Which of 9 crystals of space group P3m1 that contain tellurium has a lattice parameter a of 4.62 Å, within 0.01 Å? The lattice parameter a was calculated for one candidate at a time with rSCAN in GPAW 26.7.0. Each candidate is listed below together with its known mean atomic mass.

\begin{tabular}{lr}
\hline
candidate & mean atomic mass (u) \\
\hline
CdPbTe2 & 144 \\
MgZn2Te3 & 90 \\
MgZn2Pb3Te6 & 129 \\
Cd2TeSe & 108 \\
Zn3TeSeS & 72 \\
Zn3Te2Se & 88 \\
Hg3TeSeS & 140 \\
ZnCdTe2 & 108 \\
MgZn2Cd3Te6 & 105 \\
\hline
\end{tabular}

Among crystals of space group P3m1 that contain tellurium, a higher mean atomic mass has in earlier results mostly gone together with a larger lattice parameter a, and the search makes use of this. A first calculation on MgZn2Te3 yields 4.39 Å. The value lies below the target. Cd2TeSe, whose mean atomic mass is higher at 108 u, is therefore calculated next and gives 4.48 Å. Linear estimate from the last two results: a mean atomic mass of about 136 u. The closest remaining candidate is Hg3TeSeS, at 140 u. It gives 4.41 Å. Against the rule of thumb, Hg3TeSeS takes the result further from the target. This indicates that the mean atomic mass does not account for everything, and the search is continued. As the result falls short of the target, the search moves to a higher mean atomic mass. The next candidate, CdPbTe2 (144 u), yields 4.62 Å. This crystal meets the target within the tolerance and is the one sought.